# Pressure and the mean nearest-neighbour distance of BaHfAl2O6 (R32)

The aim is to find the pressure at which the mean nearest-neighbour distance of BaHfAl2O6 (R32) reaches 2.014 Å, within 0.002 Å. This is determined by calculations with PBE in VASP 6.6.1. Runs are restricted to the settings 0, 3, 6 and 12 GPa.

A first calculation at 3 GPa gives a value of 2.003 Å.

At this stage the result was too low. It is known that pressure usually brings the atoms closer together. Accordingly, the search moved to 0 GPa, where the calculated value was 2.013 Å. This satisfies the tolerance. In total the search comprised two runs.